The task is to find the biaxial strain in the (0001) plane at which CrMoC2 (P6_3/mmc) has a mean nearest-neighbour distance of 2.0703 Å, give or take 0.0007 Å. We use PBEsol in VASP and try one setting after another. Only -0.5, 0, +0.5 and +1 % are available as settings for the runs, and any answer must be chosen from among them.

We begin with a first run at 0 %, which gives 2.0748 Å. Because the current value is too high, we need to push it the other way. Here a basic physical fact helps: stretching a crystal usually moves its atoms apart. Following it, we choose -0.5 % and obtain 2.0705 Å. This is close enough to 2.0703 Å to count as a match, so no further runs are needed. In total we made two runs.